At which pressure does the lattice parameter c of Te2H3C4NO (P-1) come to 11.72 Å, to within 0.03 Å? Calculations with r2SCAN+D3(BJ) in the unnamed plane-wave code are used to answer this. Calculations are available only at the following settings: 0, 2, 4 and 8 GPa.

The search begins at 4 GPa, where the result is 11.26 Å.

So far the result is too low. It is known that pressure usually shortens the lattice parameters. The search therefore moves to 0 GPa, which yields 11.71 Å.

The deviation from the target is within the tolerance, and the search stops here.